Finding the strain along [111] under uniaxial stress that gives Si (diamond) a chosen maximum zone-centre phonon frequency without LO shift

Question: at which strain along [111] under uniaxial stress does the maximum zone-centre phonon frequency without LO shift of Si (diamond) reach 626 cm⁻¹, within 1 cm⁻¹? Calculations with modified Tersoff in LAMMPS answer it. Only the settings -3, -2, -1 and 0 % are available for runs.

The search starts at 0 %, which gives 620 cm⁻¹.

The value from the first run, taken at an end of the range, is too low. This leaves the settings on one side only, and -1 % comes next, giving 627 cm⁻¹.

This lies within the tolerance of the target, so no further run is needed. Total: two runs.